The biaxial strain in the (001) plane is sought at which the mean nearest-neighbour distance of Ba3Zr2HfO9 (Cmmm) reaches 2.2671 Å, within 0.0030 Å. This is answered by calculations with PBEsol in VASP 6.6.1. Calculations can be carried out at -3, -1.5, 0, +1.5 and +3 %, and at no other settings.

The first run is made at 0 %. It gives 2.2565 Å. The present value is too low. The side to search is set by a known relation: stretching a crystal usually moves its atoms apart. Accordingly +3 % is used. It yields 2.2754 Å. A straight line through the last two runs reaches the target at about +1.7 %. The nearest available setting is +1.5 %. It gives 2.2668 Å. The tolerance is met, so no further runs are needed.